The question: at which biaxial strain in the (001) plane does the phonon-limited resistivity at 300 K of TiCu (P4/nmm) reach 17.55 μΩ cm, within 0.10 μΩ cm? We answer it with PBEsol calculations in the unnamed code. The available settings are 0, +1, +2 and +3 %. No other values can be run.

The first run is at +2 %. It gives 18.29 μΩ cm. The value is too high. We do not yet know the direction, so we try 0 %. This gives 16.53 μΩ cm.

A straight line through the last two runs reaches the target at about +1.2 %. The nearest available setting is +1 %. It gives 17.55 μΩ cm. This is within the tolerance. The search ends after three runs.